**Searching crystals of space group P3m1 for a given band gap**

Here's the question. We have 13 crystals of space group P3m1. Which one has a band gap of 0.63 eV, within 0.03 eV? We calculate the band gap with PBEsol in ABINIT 10.8.3, one candidate at a time. The structures weren't relaxed with the same method. That was done beforehand with PBE+D3(BJ).

Here's the mean atomic mass of each candidate. That part is known already.

\begin{tabular}{lr}
\hline
candidate & mean atomic mass (u) \\
\hline
Ga3InS4 & 57 \\
Mo2TeSe2S & 85 \\
NbWTe2Se2 & 115 \\
Mo4Se7S & 81 \\
W2SeS3 & 90 \\
NbPtTe2Se2 & 117 \\
GaIn3TeSe3 & 97 \\
HfSnSe2S2 & 87 \\
SnSeS & 77 \\
TaW2MoSe8 & 106 \\
W2Se3S & 106 \\
TaIN & 107 \\
Ga3InTe4 & 104 \\
\hline
\end{tabular}

For crystals of space group P3m1, a higher mean atomic mass mostly goes with a smaller band gap. That is what earlier results show. So it guides our choice.

Let's begin with NbWTe2Se2. We get 0.00 eV.

Below target. Next is HfSnSe2S2, whose mean atomic mass is lower, at 87 u. We get 0.46 eV.

Draw a straight line through the last two results. Target at a mean atomic mass of about 77 u. So we take SnSeS, whose mean atomic mass is 77 u. That gives 0.64 eV.

0.64 eV for SnSeS. That's close enough to 0.63 eV, and we stop after three runs.